Target lattice parameter c for Li2YSbTe4 (P2/m): search over share of Te replaced by Se

At which share of Te replaced by Se does the lattice parameter c of Li2YSbTe4 (P2/m) come to 7.33 Å, within 0.03 Å? Calculations with PBEsol in the unnamed plane-wave code are used to answer this. Calculations are available only at the following settings: 0, 25, 50, 75 and 100 %.

At 75 %, the first run yields 7.13 Å.

This is below the target, and a single run does not show which way to go, so a second run is made at 100 %. It gives 6.99 Å.

From a straight line through the two latest runs, the target lies at about 39 %. The nearest setting available is 50 %. It gives 7.23 Å.

Linear estimation from the last two runs places the target near 29 %. The closest available setting, 25 %, gives 7.39 Å.

The search ends without a match. The settings 25 % and 50 % are adjacent, and their results bracket the target of 7.33 Å, yet both fall outside the tolerance. The closest result, 7.39 Å, belongs to 25 %. A straight line between the two results meets the target at approximately 34 %.